Goal: a band gap of 3.73 eV for AlBN2 (P3m1), within 0.03 eV, by adjusting the biaxial strain in the (0001) plane. Calculations: LDA, PySCF 2.15.1. All structures come from an earlier relaxation with PBEsol. Runs are possible at -3.6, -2.4, -1.2 and 0 % and at no other settings.

At 0 % the result is 4.16 eV.

The next run uses -2.4 % and gives 3.74 eV. I chose it because the first run, made at the extreme setting, gave a result that was too high, so only settings on one side were left. This meets the target of 3.73 eV within the tolerance, and I stopped after two runs.